The task is to find the biaxial strain in the (010) plane at which the volume per atom of Mg2Zn3O5 (Imm2) reaches 12.185 Å³, within 0.010 Å³, using MACE-MPA-0+D3(BJ) calculations in MACE 0.3.16. The available settings were limited to -1, -0.5, 0, +0.5 and +1 %.

The first run, at -0.5 %, gives 11.984 Å³.

So far the result is too low, and because stretching a crystal usually gives it more volume, the search moves to +0.5 %. There the calculation gives 12.117 Å³.

According to a straight line through the two latest runs, the target should be met near +1.01 %. The nearest setting, +1 %, gives 12.185 Å³.

Here the target of 12.185 Å³ is met within the tolerance, after three runs in total.